Of 10 crystals of space group P4mm, I want the one whose mean nearest-neighbour distance is 2.855 Å, within 0.030 Å. Calculations with PBE+D3(BJ) in GPAW are done for one candidate at a time. For all candidates the mean atomic mass is known in advance:

```
candidate  mean atomic mass (u)
Ca2SnPbF8                    47
Ga2BiSb                     118
CuSnO2                       54
CaSnO2                       48
SrSnO2                       60
ZrPbS2F2                     67
Li2Be2CS                     13
Al2BiSb                      96
MgSnO2                       44
KNbSb2O6                     47
```

Among crystals of space group P4mm, the mean atomic mass and the mean nearest-neighbour distance have mostly risen together in earlier results: where the mean atomic mass is higher, the mean nearest-neighbour distance is usually larger. The search uses this as a guide.

1. The first candidate is Al2BiSb, and its mean nearest-neighbour distance comes out as 2.795 Å.
2. The result is below the target. I turn to a crystal with a higher mean atomic mass, Ga2BiSb (118 u), which gives 2.868 Å.

So this is the crystal that fits the target of 2.855 Å. The search ends after two runs.